Which of 16 crystals that contain molybdenum has a density of states near the Fermi level of 0.449 states/eV per atom, within 0.030 states/eV per atom? We calculate the density of states near the Fermi level for one candidate at a time, using PBE in Quantum ESPRESSO 7.5. Before these calculations, the structures had been relaxed with a different method, PBEsol. Below is the known mean atomic mass for each candidate.

```
candidate           mean atomic mass (u)
NbMoCN (R3m)                       53.72
WMo2 (Fmmm)                       125.25
Zr2VMo2N5 (R3m)                    49.53
Ru3Mo (P6_3/mmc)                   99.79
MoN (NiAs type)                    54.98
WMoSi2Ge2 (P4/mmm)                 80.20
TiMo (R-3m)                        71.91
CoCuMo2 (P4/mmm)                   78.59
Ti3Al4Mo3 (Amm2)                   53.94
MoSi2 (I4/mmm)                     50.71
WMo3 (R-3m)                       117.92
Hf5MoC4 (P-3m1)                   103.64
AlMo2Si2N5 (R3m)                   34.51
AlMoB (Cmcm)                       44.58
Ba2TiMoO6 (P4/mmm)                 51.45
PtIrWMo (Pmm2)                    166.77
```

Earlier results for crystals that contain molybdenum show a trend. Those with a higher mean atomic mass mostly have a higher density of states near the Fermi level. I used this to choose the next candidate.

1. For TiMo, the first candidate, we get 1.234 states/eV per atom.
2. This is too high. So we pick a crystal with a lower mean atomic mass: AlMoB, with 44.58 u. It gives 0.229 states/eV per atom.
3. The last two results give a linear estimate of about 50.56 u for the mean atomic mass. Among those left, MoSi2 is nearest, at 50.71 u. It gives 0.085 states/eV per atom.
4. MoSi2 did not behave as expected. Its result is further from the target. This shows that mean atomic mass is not the only factor. We keep searching. Since the result is too low, we look for a higher mean atomic mass. MoN has 54.98 u. Its result is 0.467 states/eV per atom.

That matches the target of 0.449 states/eV per atom within the tolerance. The search ends with this crystal.